The question here is which pressure brings the minimum direct gap of CsPbI2Br (P4/mmm) to 0.700 eV within 0.030 eV, and we address it with LDA in VASP. Only the settings 0, 1, 2 and 4 GPa were available for the calculations, and any answer must be drawn from them.

The search opens with a run at 0 GPa, which gives 0.969 eV. With the first run at a limit of the range and its value too high, the search could move in one direction only. It turned next to 2 GPa, and the result was 0.643 eV. The results at 0 GPa and 2 GPa enclose the target, so 1 GPa, between them, is tried next. It yields 0.798 eV. No setting reached the target. The neighbouring settings 1 GPa and 2 GPa bracket 0.700 eV, but neither result falls within the tolerance. The closer of the two is 2 GPa, at 0.643 eV, and a straight line between the two results reaches the target at about 1.6 GPa.